At what biaxial strain in the (001) plane does the in-plane stress of Si (diamond) reach -1.8 GPa, to within 0.2 GPa? This question is addressed here by calculations with PET-OMat-S in UPET 0.3.1. The set of settings at which calculations were possible is limited to -1, -0.5, +0.5 and +1 %.

At +1 %, the initial run yields 1.5 GPa. At this stage the result is too high. It is known that more stretching needs more tensile stress, and the search therefore moves to -0.5 %. This setting gives -0.9 GPa. On a linear estimate from the last two points, the target should be reached at roughly -1.06 %. At -1 %, the nearest setting available, the calculation gives -1.7 GPa. With this result inside the tolerance, the search is complete after three runs.